From 15 films that contain molybdenum, a crystal is to be identified whose density of states near the Fermi level is 1.060 states/eV per atom, within 0.030 states/eV per atom. The density of states near the Fermi level is obtained one candidate at a time from r2SCAN calculations in VASP 6.6.1. The values of mean nearest-neighbour distance from earlier calculations are collected in the following table.

| candidate | crystal structure | film | mean nearest-neighbour distance (Å) |
|---|---|---|---|
| ZrIr2MoSi2(100) | Pmn2_1 | 5.7 Å | 2.455 |
| NbMo(110) | CsCl type | 6.8 Å | 2.749 |
| W3Mo2(001) | C2/m | 10.0 Å | 2.648 |
| MoAs2(100) | C2/m | 3.9 Å | 2.537 |
| Mo6C5(110) | C2/m | 8.8 Å | 2.003 |
| RuMoSi(110) | half-Heusler | 10.2 Å | 2.441 |
| W5Mo(010) | Cmmm | 4.5 Å | 2.604 |
| Ni2MoSi3(11-20) | R3m | 5.6 Å | 2.299 |
| HfNb2MoC4(010) | C2/m | 6.3 Å | 2.085 |
| WMo2(100) | Fmmm | 4.7 Å | 2.578 |
| HfMoN2(11-20) | P-6m2 | 7.3 Å | 2.114 |
| MoSiC2(11-20) | R3m | 4.6 Å | 1.873 |
| MoP2(010) | Cmc2_1 | 11.1 Å | 2.265 |
| Ta2WMo2(010) | Fmmm | 4.6 Å | 2.619 |
| TiMoC2(11-20) | R-3m | 4.5 Å | 2.094 |

Earlier results for films that contain molybdenum show that those with a larger mean nearest-neighbour distance mostly have a higher density of states near the Fermi level. This guides the choice of candidates.

1. Starting with HfMoN2(11-20), the calculated density of states near the Fermi level is 0.553 states/eV per atom.
2. Since the value is too low, a candidate with a larger mean nearest-neighbour distance is chosen, namely MoAs2(100) (2.537 Å). The calculation gives 0.657 states/eV per atom.
3. The result lies below the target. The next choice is therefore NbMo(110), whose mean nearest-neighbour distance of 2.749 Å is larger. Its result is 1.074 states/eV per atom.

This lies within the tolerance, and the crystal is accordingly the one sought.